This entry searches 14 crystals that contain nitrogen for a density of 10.987 g/cm³ within 0.300 g/cm³. Each candidate is calculated in turn with r2SCAN in VASP 6.6.1. For every candidate the mean atomic mass is available beforehand:

```
candidate      structure  mean atomic mass (u)
Sc2GaInN4           Pmmm                    41
Sr3Si6N2O12          P-3                    28
Al3InSb3N            R3m                    72
NbCr2MoN2           P4mm                    53
YGaInN3             Imm2                    53
Y2ScInN4          I4/mmm                    49
Hf2Ti2WN5           Imm2                    71
HfN              WC type                    96
Ti2W2CN            I-4m2                    82
Si2GeN4               Pm                    26
Si5GeN8             R-3m                    23
TiTaCN            P4/mmm                    64
ScN          zinc blende                    29
Sc5GaN6             Amm2                    32
```

Within crystals that contain nitrogen, earlier data link a higher mean atomic mass with a higher density in most cases. This guides the choice, and the rule is not applied beyond crystals that contain nitrogen.

A first calculation for ScN yields 3.361 g/cm³.

This is too low, so a crystal with a higher mean atomic mass is next: Ti2W2CN, with 82 u. It gives 10.819 g/cm³.

This crystal is the one that was looked for. No further candidates are checked.